We ask at which biaxial strain in the (110) plane the magnetocrystalline anisotropy per volume of CrCo2Ge (Heusler) reaches 0.12 MJ/m³, within 0.01 MJ/m³, and answer this with PBEsol calculations in GPAW. Runs are available at -4.5, -3, -1.5 and 0 % and at no other settings.

At 0 %, the starting point, the result is 0.00 MJ/m³. Because the first run was already at a limit of the range and came out too low, the remaining choices all fall on one side. -1.5 % was next in line and produced 0.01 MJ/m³. Since the previous step had not gone far enough, we moved further in the same direction, to -4.5 %, which gives 0.12 MJ/m³. This is close enough to 0.12 MJ/m³ to satisfy the tolerance, and the search stops at this point.